This entry searches for the pressure at which the change in volume per atom of CaS (rock salt) is −2.292 %, allowing 0.100 %. PET-MAD-S 1.6 calculations in UPET 0.3.1 supply the values. The calculations can be set up at 0.5, 1, 1.5 and 2 GPa, and at no other settings.

At 0.5 GPa the result is −0.818 %. The value from the first run, taken at an end of the range, was too high. The settings left to try all lie on the same side of it. Of these, 1 GPa is next, with a result of −1.601 %. Linearly, the last two runs point to about 1.44 GPa. The run at 1.5 GPa, as close as the settings allow, gives −2.354 %. This meets the target of −2.292 % within the tolerance, which ends the search.